Here's a search through 12 crystals that contain arsenic for a heat capacity at 300 K of 23.7 J/(K·mol of atoms) (tolerance 0.1 J/(K·mol of atoms)). Each heat capacity at 300 K is a PET-OMAD-S calculation in UPET, done one candidate at a time. These are the volume per atom values from earlier calculations, one per candidate:

| candidate | structure | volume per atom (Å³) |
|---|---|---|
| Ba2Mg4Sb3As | Cm | 30.306 |
| Al3SbAs2 | I-4m2 | 24.861 |
| BeSnAs2 | I-42d | 21.919 |
| KHgAs | P6_3/mmc | 29.387 |
| Al4AsP3 | P3m1 | 21.052 |
| NbAs2 | C2/m | 17.766 |
| RuAsS | P2_1/c | 15.940 |
| InAs | rock salt | 22.617 |
| In3AsP2 | Imm2 | 26.304 |
| Al2InAsP2 | P3m1 | 22.793 |
| Na3As | P6_3/mmc | 24.873 |
| BaAgAs | P6_3/mmc | 26.898 |

The earlier results for crystals that contain arsenic point to a trend: a larger volume per atom mostly goes along with a higher heat capacity at 300 K. That's what guides the choice here.

The first candidate is BeSnAs2, and its heat capacity at 300 K comes out at 21.9 J/(K·mol of atoms).

That's too low, so next is a crystal with a larger volume per atom: BaAgAs, at 26.898 Å³. It gives 25.0 J/(K·mol of atoms).

The linear estimate from the last two results is a volume per atom of about 24.810 Å³. Al3SbAs2 comes closest among those left, with 24.861 Å³, and gives 22.4 J/(K·mol of atoms).

A straight line through the last two results puts the target at a volume per atom of about 25.880 Å³. Of the candidates left, In3AsP2 is closest (26.304 Å³), and it gives 23.1 J/(K·mol of atoms).

After four runs, I have to report that the search came up empty. The results and the search rule both point to a volume per atom somewhere between 26.304 Å³ and 26.898 Å³, and there's no untried candidate in that interval. In3AsP2's value of 23.1 J/(K·mol of atoms) was the nearest we got.